The search covers 11 crystals of space group P-3m1. The goal is a Fermi velocity of 5.49 ×10⁵ m/s, within 0.20 ×10⁵ m/s. One by one, candidates get a PBE calculation in the unnamed code. Earlier calculations give the volume per atom of each candidate. The table lists them.

| candidate | volume per atom (Å³) |
|---|---|
| Co2Pd | 12.61 |
| Nb2W | 17.30 |
| AgPtSn2 | 22.46 |
| Fe2Pd | 13.40 |
| CuPtSn2 | 20.18 |
| AuPtSn2 | 22.22 |
| Mn2Pd | 14.75 |
| PdPtSn2 | 20.82 |
| CuAuSn2 | 21.47 |
| ZnNiSn2 | 19.75 |
| AuPdSn2 | 22.04 |

For crystals of space group P-3m1, earlier results point one way. When the volume per atom is larger, the Fermi velocity is mostly higher too. That helps decide which candidate to try.

Fe2Pd comes first. It gives 2.58 ×10⁵ m/s. The result is below the target. We turn to a crystal with a larger volume per atom: Mn2Pd, at 14.75 Å³. Its result is 2.92 ×10⁵ m/s. To bring the value up, we need a larger volume per atom. Nb2W has 17.30 Å³ and gives 4.80 ×10⁵ m/s. That is too low. So the next crystal should have a larger volume per atom. We pick ZnNiSn2, with 19.75 Å³. It gives 8.44 ×10⁵ m/s. The search has not found the crystal it was after. Its volume per atom should be between 17.30 Å³ and 19.75 Å³, judging by the results so far and by the rule that steered the search. None of the candidates not yet tried lies there. The nearest result was for Nb2W, at 4.80 ×10⁵ m/s.